Using VASP with PBE+D3(BJ), we search for the pressure at which the density of CuBiSbCl (P3m1) equals 6.348 g/cm³, allowing 0.040 g/cm³. Runs can be performed at 0, 0.5, 1 and 2 GPa, but not at any intermediate setting.

Starting at 0.5 GPa, we obtain 6.175 g/cm³. So far the value is too low. We know that pressure raises the density, so the search continues with 1 GPa and obtains 6.272 g/cm³. Going further in the same direction, to 2 GPa, yields 6.448 g/cm³. The target of 6.348 g/cm³ lies between the results for 1 GPa and 2 GPa, which are neighbouring settings, but neither is within the tolerance. The closest is 1 GPa, with 6.272 g/cm³. A straight line between the two results reaches the target at about 1.43 GPa.

The table below lists all runs described above, in the order in which they were made.

| pressure (GPa) | density (g/cm³) |
|---|---|
| 0.5 | 6.175 |
| 1 | 6.272 |
| 2 | 6.448 |